The goal is a crystal with a minimum direct gap of 3.78 eV, within 0.10 eV, from among 16 films with (001) faces. Each candidate is computed separately using r2SCAN in VASP. The mean nearest-neighbour distance of each candidate is known from earlier calculations and is listed below.

| candidate | crystal structure | film | mean nearest-neighbour distance (Å) |
|---|---|---|---|
| BiS2(001) | C2/m | 4.4 Å | 2.383 |
| MgHf2O5(001) | Cmcm | 5.2 Å | 1.923 |
| YAsO4(001) | I4_1/a | 11.1 Å | 1.804 |
| SnS2(001) | Fd-3m | 5.2 Å | 2.474 |
| KNaTe(001) | Pnma | 9.2 Å | 3.157 |
| AlSiP3(001) | Pnma | 12.1 Å | 2.240 |
| MgSe(001) | rock salt | 16.3 Å | 2.689 |
| YNbO4(001) | P2/c | 5.3 Å | 1.924 |
| NbInO4(001) | P2/c | 7.7 Å | 1.930 |
| AlN(001) | rock salt | 14.2 Å | 2.010 |
| Sc2TaNbO8(001) | Immm | 6.8 Å | 1.965 |
| AgCl(001) | rock salt | 13.6 Å | 2.748 |
| CaCl2(001) | Pnnm | 4.1 Å | 2.626 |
| YN(001) | rock salt | 7.4 Å | 2.371 |
| MgZnO2(001) | I4_1/amd | 10.6 Å | 2.095 |
| NaReO4(001) | I4_1/a | 11.5 Å | 1.865 |

Earlier results for films with (001) faces show that those with a larger mean nearest-neighbour distance mostly have a smaller minimum direct gap. This guides the choice.

The calculation for AgCl(001), the first candidate, yields 2.79 eV. The result falls short of the target. The next candidate should have a smaller mean nearest-neighbour distance, and BiS2(001), at 2.383 Å, is chosen. It yields 1.90 eV. The result for BiS2(001) moved away from the target, against the rule of thumb. The mean nearest-neighbour distance is evidently not all that counts. The search continues. To raise the value, a candidate with a smaller mean nearest-neighbour distance is taken: NaReO4(001), at 1.865 Å. The result is 3.82 eV. This crystal fulfils the condition. The search ends after three runs.